The search covers 13 crystals of space group Cm, looking for a bulk modulus of 31.3 GPa within 7.0 GPa. I calculated the bulk modulus for one candidate at a time, with PET-OMat-S in UPET 0.3.1. Previous calculations provide the volume per atom of all candidates, as follows:

| candidate | volume per atom (Å³) |
|---|---|
| Si5Ge5SnC | 20.749 |
| Ta4Nb4P3C5 | 13.508 |
| Si7Ge4Sn3 | 24.281 |
| Zr7HfC5N3 | 12.645 |
| Si3Ge4Sn2C | 21.663 |
| WMoSi2Ge2 | 14.495 |
| Al2In3As2P3 | 25.057 |
| TiTa3Nb2C3 | 13.928 |
| Si9SnC2 | 17.527 |
| ScAl3GaInN6 | 12.237 |
| Sr4LiGaAs4 | 28.355 |
| Sc4Al3N7 | 10.339 |
| AlGa5Bi6 | 33.889 |

For crystals of space group Cm, earlier results suggest a trend: the volume per atom and the bulk modulus tend to move in opposite directions, so those with a larger volume per atom mostly have a lower bulk modulus. This guides which one to pick.

The search begins with WMoSi2Ge2. Its bulk modulus is 179.9 GPa.

Too high, so the next choice is a crystal whose volume per atom is larger. That is Sr4LiGaAs4, at 28.355 Å³, and it comes out at 36.2 GPa.

That is close enough to 31.3 GPa, so the search stops with this crystal.